For Mg2Cd4Se3S3 (P3m1), we look for the pressure that brings the band gap to 1.60 eV, to within 0.01 eV, using r2SCAN calculations in VASP 6.6.1. The available settings are limited to 0, 2, 4, 6 and 8 GPa.

Run one is at 0 GPa and comes out at 1.51 eV.
Run one used an extreme setting, and its value was too low. That leaves settings on one side only, and 2 GPa comes next, giving 1.58 eV.
The result moved toward the target without reaching it, so 4 GPa comes next. It gives 1.64 eV.
Between 2 GPa and 4 GPa, two adjacent settings, the result passes 1.60 eV, yet neither one lands within tolerance. The nearest is 2 GPa, giving 1.58 eV. A linear estimate places the crossing near 2.7 GPa.

The table below lists every run described above, in the order in which it was made.

```
pressure (GPa)  band gap (eV)
0                        1.51
2                        1.58
4                        1.64
```